Among 8 crystals of space group P4/mmm that contain sulfur, we search for one with a shear modulus of 35.9 GPa within 0.8 GPa. Candidates are computed one by one using LDA in SIESTA. The table below lists the mean nearest-neighbour distance of each candidate, known from earlier calculations.

| candidate | mean nearest-neighbour distance (Å) |
|---|---|
| SrAlS2F | 2.32 |
| CdHgS2 | 2.70 |
| BaAlS2F | 2.38 |
| Cd2SO | 2.47 |
| AlCdS2F | 2.24 |
| AlPbS2F | 2.31 |
| Ge2SeS | 2.74 |
| AlSnS2F | 2.29 |

Among crystals of space group P4/mmm that contain sulfur, a larger mean nearest-neighbour distance has mostly gone with a lower shear modulus in earlier results. The choice of candidates follows this trend.

The calculation for AlCdS2F comes first and returns 50.4 GPa. Since the value is too high, Cd2SO is tried next, having a larger mean nearest-neighbour distance of 2.47 Å. It yields 44.0 GPa. A larger mean nearest-neighbour distance is needed, and CdHgS2 (2.70 Å) is calculated next, returning 36.4 GPa. Since this agrees with the target of 35.9 GPa, the search ends with this crystal.